The minimum direct gap was to come to 0.59 eV, within 0.04 eV, for one of 12 crystals that contain antimony. The candidates were calculated singly with rVV10 in the unnamed plane-wave code.

Each candidate's mean atomic mass, known beforehand, is given in the table below.

```
candidate    structure  mean atomic mass (u)
AlB2Sb3           Amm2                    69
NbPb2SbO6         Pmm2                    73
AgSbCl4           C2/m                    62
BiSb3Te2Se4         Cm                   115
Ge2Sb2Te5        P-3m1                   114
GeSb2Te3Se         R3m                   111
YGe2SbTe5         P3m1                   110
Y3GeSbS7          P3m1                    57
GeBi2Sb2Te7      P-3m1                   136
InGe2SbSe5        P3m1                    86
GeBiSb3Te7        P3m1                   128
SnBiSbTe4         C2/m                   137
```

The candidates were ordered using earlier results for crystals that contain antimony: in those, a higher mean atomic mass mostly meant a smaller minimum direct gap.

The calculation for NbPb2SbO6, taken first, gave 1.21 eV. This was too high, so a crystal with a higher mean atomic mass came next: Ge2Sb2Te5, whose mean atomic mass was 114 u. It gave 0.37 eV. By a straight line through the last two points, the target lay at a mean atomic mass of about 103 u. Among the remaining candidates YGe2SbTe5 was nearest (110 u) and gave 0.56 eV. That result was within the tolerance, and the search among the crystals ended with this one.